**Adjusting the pressure to set the lattice parameter c of WMoS4 (C2/m)**

For WMoS4 (C2/m), the question is which pressure brings the lattice parameter c to 5.4143 Å, within 0.0040 Å. Runs with PBE+D3(BJ) in the unnamed code settle it. Only a discrete set of settings can be examined here, namely 0, 1.5, 3 and 6 GPa.

The search starts at 0 GPa, where the calculation gives 5.4608 Å. It helps here to recall that pressure usually shortens the lattice parameters. The value obtained so far is too high, so the next run uses 1.5 GPa, on the side this indicates, and yields 5.4382 Å. By a linear estimate from the two latest runs the target lies at about 3.1 GPa, so the next run is made at 3 GPa, the nearest setting available. It gives 5.4169 Å. With this result inside the tolerance, the search is complete. It took three runs.

For reference, the runs are gathered below in the sequence in which they were performed.

| pressure (GPa) | c (Å) |
|---|---|
| 0 | 5.4608 |
| 1.5 | 5.4382 |
| 3 | 5.4169 |